## A crystal with a chosen longitudinal speed of sound among crystals of four elements

We looked for a crystal among 15 crystals of four elements whose longitudinal speed of sound is 5.9 km/s, within 0.2 km/s, calculating one candidate at a time using PET-MAD-S 1.6 in UPET 0.3.1. The table lists the volume per atom of the candidates, as obtained in earlier calculations.

```json
[
  {"candidate": "TiTaAl3Ag (Amm2)", "volume per atom (Å³)": 16.20},
  {"candidate": "Na2Be2SbAs (P-6m2)", "volume per atom (Å³)": 20.93},
  {"candidate": "YSc2InN4 (P4mm)", "volume per atom (Å³)": 12.58},
  {"candidate": "Li2YTe2F (Cmmm)", "volume per atom (Å³)": 26.84},
  {"candidate": "CaMoGeO6 (P312)", "volume per atom (Å³)": 12.29},
  {"candidate": "Cs2GeSnCl6 (P4/mmm)", "volume per atom (Å³)": 32.05},
  {"candidate": "TaNb3As2P2 (Cm)", "volume per atom (Å³)": 16.72},
  {"candidate": "LaScAlN3 (P3m1)", "volume per atom (Å³)": 12.34},
  {"candidate": "CsRbSr2Cl6 (Amm2)", "volume per atom (Å³)": 33.43},
  {"candidate": "AlGa3Bi3P (Pmm2)", "volume per atom (Å³)": 28.81},
  {"candidate": "Ta3V3GaGe (R3)", "volume per atom (Å³)": 15.29},
  {"candidate": "Ti2WMoO8 (Cm)", "volume per atom (Å³)": 12.21},
  {"candidate": "Cd3Hg3Te4Se2 (P3m1)", "volume per atom (Å³)": 33.28},
  {"candidate": "TaW2SiGe5 (Cm)", "volume per atom (Å³)": 15.09},
  {"candidate": "TiVSi2Ge2 (F222)", "volume per atom (Å³)": 14.09}
]
```

Earlier data on crystals of four elements point the way here. Those with a larger volume per atom mostly show a lower longitudinal speed of sound.

First in line is CaMoGeO6. Its longitudinal speed of sound is 6.3 km/s. Too high, so we looked for a larger volume per atom. The choice is TiVSi2Ge2, whose volume per atom is 14.09 Å³, and the result is 6.9 km/s. Contrary to the rule of thumb, TiVSi2Ge2 took the value further from the target. The volume per atom is evidently not the only factor, so the search carries on. Since the value is too high, the next candidate should have a larger volume per atom. That is Na2Be2SbAs, at 20.93 Å³, and it yields 4.7 km/s. Drawing a straight line through the two most recent results gives a volume per atom of roughly 17.20 Å³. Among those left, TaNb3As2P2 (16.72 Å³) is nearest, and its result is 5.9 km/s. This crystal meets the target of 5.9 km/s and is the one we wanted. The search took four runs.